We look for a crystal with a maximum zone-centre phonon frequency without LO shift of 316 cm⁻¹ within 20 cm⁻¹ among 11 crystals of space group P4/mmm. Each candidate gets its own PBEsol calculation in VASP. We start from the mean nearest-neighbour distance of the candidates, which earlier calculations provide and the following table shows.

```
candidate  mean nearest-neighbour distance (Å)
ZnAl6Hg                                 2.8234
CaMg2SbN                                2.4099
BaCaZr2O6                               2.2283
Zr2NiPt                                 2.7911
Ta2AlCu                                 2.7483
CdPd                                    2.8091
Na2NbSbO6                               2.1268
NaTi2SbC                                2.3085
TaNbIr2                                 2.7809
SrCdF4                                  2.3898
TaAl2Rh                                 2.7506
```

For crystals of space group P4/mmm, earlier results link a larger mean nearest-neighbour distance mostly to a lower maximum zone-centre phonon frequency without LO shift. We pick candidates with this in mind.

1. The first candidate is Zr2NiPt, and its maximum zone-centre phonon frequency without LO shift comes out as 226 cm⁻¹.
2. The result falls short of the target. Next comes Ta2AlCu, whose mean nearest-neighbour distance is smaller at 2.7483 Å, and it yields 310 cm⁻¹.

This meets the target 316 cm⁻¹, so this crystal is the one we look for. The search ends after two runs.